# Finding the pressure at which LiTa2HO6 (R3) reaches a target minimum direct gap

The question here is at which pressure the minimum direct gap of LiTa2HO6 (R3) reaches 3.777 eV, within 0.005 eV. Calculations with PBE in the unnamed code are used to answer it. Only the settings 0, 5, 10 and 20 GPa were available for the runs.

The first run, at 10 GPa, gives 3.728 eV.

One run does not reveal in which direction a higher value lies, so a second run is made at 20 GPa. The result is 3.776 eV. Here the tolerance is met, and the search stops after two runs in total.